This section identifies which of 11 crystals with the wurtzite structure has a maximum zone-centre phonon frequency without LO shift of 226.00 cm⁻¹, within 20.00 cm⁻¹. We calculated candidates one by one with PET-OMat-S+D3(BJ) in UPET. For each candidate, the bulk modulus is known from earlier calculations, as shown in the following table.

```
candidate  bulk modulus (GPa)
InP                      63.6
AlN                     195.8
InN                     128.4
InAs                     52.8
CdTe                     40.6
InSb                     37.6
ZnSe                     62.2
CdS                      58.5
ZnO                     135.7
ZnTe                     49.4
GaN                     174.2
```

We guided the choice by a trend seen in earlier results for crystals with the wurtzite structure. Those with a higher bulk modulus mostly show a higher maximum zone-centre phonon frequency without LO shift. We began with CdS, which gives 296.32 cm⁻¹. The result exceeds the target. CdTe, with its lower bulk modulus of 40.6 GPa, gives 147.55 cm⁻¹. A straight line through the last two results points to a bulk modulus near 50.0 GPa. The nearest candidate left is ZnTe (49.4 GPa), and it gives 184.51 cm⁻¹. To raise the result, we chose InAs, whose bulk modulus is higher (52.8 GPa). This gives 208.72 cm⁻¹. The result lies within the tolerance. This crystal is the one sought for a target of 226.00 cm⁻¹, found after four runs.